This example shows how to search 10 mercury-doped crystals for a substitution energy of 1.8 eV, to within 0.2 eV, by calculating the substitution energy of one candidate at a time with PBE in the unnamed code.

Earlier calculations provide the following values of the distance to the site's neighbours for the candidates.

\begin{tabular}{lrrr}
\hline
candidate & crystal structure & defect & mean distance to neighbours (Å) \\
\hline
Ag3Br2Cl & P-3m1 & Hg-doped, cell of 24 atoms & 3.028 \\
Ca2In2O5 & Ima2 & Hg-doped, cell of 36 atoms & 2.301 \\
In5As3P2 & Imm2 & Hg-doped, cell of 30 atoms & 2.638 \\
InCoCuSb & Pmn2\_1 & Hg-doped, cell of 32 atoms & 2.688 \\
Al3In2CuO8 & Cm & Hg-doped, cell of 28 atoms & 2.367 \\
Li2ZrTeO6 & R3 & Hg-doped, cell of 40 atoms & 2.182 \\
ScAl2In3N6 & P31m & Hg-doped, cell of 36 atoms & 2.267 \\
ScGaInSb3 & I4mm & Hg-doped, cell of 30 atoms & 3.051 \\
Ga2MoO6 & P4\_2/mnm & Hg-doped, cell of 36 atoms & 2.234 \\
Al2Ga3InN6 & P-4m2 & Hg-doped, cell of 48 atoms & 2.253 \\
\hline
\end{tabular}

We can use earlier results for mercury-doped crystals here: those with a larger distance to the site's neighbours mostly have a lower substitution energy, so this guides the choice. The first candidate is Hg-doped Ag3Br2Cl. Its substitution energy comes out as 0.5 eV. Since the value is too low, we look for a smaller distance to the site's neighbours. Hg-doped InCoCuSb has 2.688 Å, and its result is 0.6 eV. Too low. Following the rule of thumb, we move to a smaller distance to the site's neighbours and try Hg-doped Al3In2CuO8 (2.367 Å), which gives 2.6 eV. Too high. Following the rule of thumb, we move to a larger distance to the site's neighbours and try Hg-doped In5As3P2 (2.638 Å), which gives 1.2 eV. Let us take stock after four runs. The results and the rule we followed both point to distance to the site's neighbours between 2.367 Å and 2.638 Å for the crystal we are looking for. Unfortunately, no untried candidate lies in that window, and so we stop. For the record, Hg-doped In5As3P2 came closest, with 1.2 eV.